Selecting from crystals of three elements by density

Problem: which of the 10 crystals of three elements has a density of 7.643 g/cm³, to within 0.100 g/cm³? The density is calculated with PET-MAD-S 1.6 in UPET, one candidate at a time. Each candidate's mean atomic mass is already available and is listed here.

```
candidate	structure	mean atomic mass (u)
Ga2AsN	P3m1	57.1
SnPb4Se5	R-3m	134.2
LiGaTe2	I4/mcm	83.0
AgInTe2	R-3m	119.5
Ca3PbF8	Cmmm	40.0
BaMg4Si3	P4/mmm	39.9
TiNbN2	Pmm2	42.2
Y2MgSb2	P4/mbm	89.1
AlGaO3	R-3	28.9
YGa5Co	P4/mmm	70.9
```

Among crystals of three elements, a higher mean atomic mass has mostly gone with a higher density in earlier results, and we use this to choose.

Candidate 1 is LiGaTe2, with a density of 5.123 g/cm³.

The value is too low. Moving to a higher mean atomic mass, SnPb4Se5 (134.2 u) gives 7.633 g/cm³.

This is the crystal we were looking for, so the search ends here.